Runs with PBE0@PBE in GPAW 26.7.0 were used to locate the number of layers at which the electron affinity of LiIO4 (I4_1/a) equals 4.76 eV to within 0.05 eV. Before these calculations, the structures had been relaxed with PBE+D3(BJ). Calculations can only be done at 1, 2, 3 and 5 layers.

At 2 layers, the first calculation gives 5.28 eV. The value is above the target. With a single point the direction is unknown, so I tried 5 layers next, which gives 5.82 eV.

The direction was wrong. A run on the other side, at 1 layer, gives 4.76 eV. The value is acceptably close to 4.76 eV, so no further runs are needed.